**Screening crystals that contain gallium for a target volume per atom**

This brief records a search among 10 crystals that contain gallium for a volume per atom of 10.86 Å³ (tolerance 0.70 Å³). Each candidate is calculated in turn with VASP at the r2SCAN+D3(BJ) level.

Known values of mean atomic mass for the candidates are listed in the following table.

| candidate | structure | mean atomic mass (u) |
|---|---|---|
| Ga2Ag2TeSe3 | P3m1 | 90.0 |
| GaB5N6 | P-62m | 17.3 |
| GaSe | I4/mmm | 74.3 |
| GaSb3Te2SeS3 | Cm | 86.5 |
| Al3Ga2As5 | I-4m2 | 59.5 |
| GaP | zinc blende | 50.3 |
| GaN | zinc blende | 41.9 |
| Ga3SbTe4Se2 | Pm | 99.9 |
| Ga3AlN4 | Pm | 36.5 |
| Ga2In6Te3Se5 | Pm | 100.4 |

The selection is guided by a trend seen in earlier results for crystals that contain gallium: those with a higher mean atomic mass tend to have a larger volume per atom.

Al3Ga2As5 is calculated first. Its volume per atom is 22.52 Å³. The value lies above the target. Moving to a lower mean atomic mass, the next choice is GaB5N6 (mean atomic mass: 17.3 u), with the result 9.56 Å³. Since the value falls short of the target, the next candidate has a higher mean atomic mass. This is Ga3AlN4 (36.5 u), which yields 11.08 Å³. With this result inside the tolerance, the crystal is identified and the search stops.